This search looks for the share of Si replaced by Sn that gives Si3Ge3N8 (P-6) a lattice parameter c of 3.0716 Å, within 0.0100 Å. All runs use PET-MAD-S 1.6 in UPET 0.3.1. Runs can only be done at the following settings: 0, 33.3, 66.7 and 100 %.

The first run, at 100 %, gives 3.2441 Å. With the first run at one end of the range and its value too high, the remaining choices all lie on one side. Running 66.7 % gives 3.1573 Å. A straight line through the last two runs reaches the target at about 34 %. The nearest available setting is 33.3 %, which gives 3.0703 Å. That lands within the tolerance, so we are done after three runs.

Every run from the steps above, in order:

| share replaced (%) | c (Å) |
|---|---|
| 100 | 3.2441 |
| 66.7 | 3.1573 |
| 33.3 | 3.0703 |